**A survey of crystals of two elements for a target density**

Among 14 crystals of two elements, we seek one whose density is 3.05 g/cm³ within 0.50 g/cm³, calculating candidates one by one with PBEsol+SOC in the unnamed plane-wave code. The candidates, together with their mean atomic mass, already known, are set out below.

```
candidate           mean atomic mass (u)
CoO (zinc blende)                   37.5
CdF2 (fluorite)                     50.1
CuI (zinc blende)                   95.2
NiPt (P4/mmm)                      126.9
ZnO (wurtzite)                      40.7
TlBr (rock salt)                   142.1
AlN (wurtzite)                      20.5
GaAs (zinc blende)                  72.3
RuOs (WC type)                     145.6
LiBr (rock salt)                    43.4
BeSe (zinc blende)                  44.0
KBr (rock salt)                     59.5
CsBr (CsCl type)                   106.4
GaN (zinc blende)                   41.9
```

Among crystals of two elements, a higher mean atomic mass has generally gone together with a higher density in earlier results. The search makes use of this.

The calculation for TlBr, the first candidate, yields 6.77 g/cm³.

This is too high, so a crystal with a lower mean atomic mass is taken next: CsBr, whose mean atomic mass is 106.4 u. It gives 4.63 g/cm³.

The two most recent results, taken as lying on a straight line, indicate a mean atomic mass of approximately 80.0 u. GaAs, with 72.3 u, is closest to this and yields 5.30 g/cm³.

Against expectation, GaAs lies further from the target than before, which shows that the mean atomic mass alone does not decide the outcome. We proceed with the search. The next candidate, CdF2, has a lower mean atomic mass, namely 50.1 u, since the last result was too high. Its value is 6.40 g/cm³.

With CdF2, the value has moved in the wrong direction, so factors other than the mean atomic mass must play a part. The search goes on. To lower the result, a candidate with a lower mean atomic mass is needed, and AlN (20.5 u) is calculated next, giving 3.25 g/cm³.

As the value lies within the tolerance of the target, this crystal is the one sought, found after five runs.